Among 13 crystals that contain oxygen, I looked for one with a volume per atom of 18.898 Å³, within 0.400 Å³, calculating the volume per atom with r2SCAN+D3(BJ) in the unnamed plane-wave code for one candidate at a time.

The known values of mean atomic mass for the candidates are these:

| candidate | mean atomic mass (u) |
|---|---|
| Ti3SnO8 (Immm) | 32.53 |
| BaSnSeO2 (P4/mmm) | 73.40 |
| Y5In3O12 (P1) | 49.05 |
| SrSiO3 (cubic perovskite) | 32.74 |
| YV3O6 (R3) | 33.77 |
| SnO2 (P6_222) | 50.24 |
| SrZrSO2 (P4/mmm) | 48.58 |
| RbWO3 (cubic perovskite) | 63.46 |
| HfWO5 (I4mm) | 63.19 |
| CeSeO (half-Heusler) | 78.36 |
| ZnGa2SiO6 (I4/m) | 32.89 |
| LaTi2CuO6 (P4/mmm) | 39.42 |
| Mg2HfSiO6 (R3) | 35.12 |

The search was guided by a trend seen in earlier results for crystals that contain oxygen, namely that a higher mean atomic mass mostly comes with a larger volume per atom.

The first calculation, for Ti3SnO8, gave 10.755 Å³. The result being too low, the next candidate was HfWO5, which has a higher mean atomic mass (63.19 u). It gave 19.111 Å³. At 19.111 Å³, HfWO5 meets the target of 18.898 Å³, and no further runs were needed after two runs.